## Setting the pressure of SnSe (CsCl type) through the volume per atom

The task was to find, by calculation with r2SCAN in the unnamed plane-wave code, the volume per atom at which SnSe (CsCl type) has a pressure of 24.1 GPa within 1.0 GPa. Keep in mind that we can run it at 18.85, 20.138, 21.749, 23.091, 24.622 and 24.705 Å³, and at no other setting.

The first run, at 23.091 Å³, gave 3.9 GPa. The value so far is too low. Since a smaller volume means a higher pressure, the next setting belongs on the side that corrects this, so I tried 18.85 Å³, which gives 24.7 GPa. This result is close enough to 24.1 GPa, so no further runs are needed. The search took two runs in total. Between the runs, an interpolation puts exactly 24.1 GPa at about 18.9723 Å³.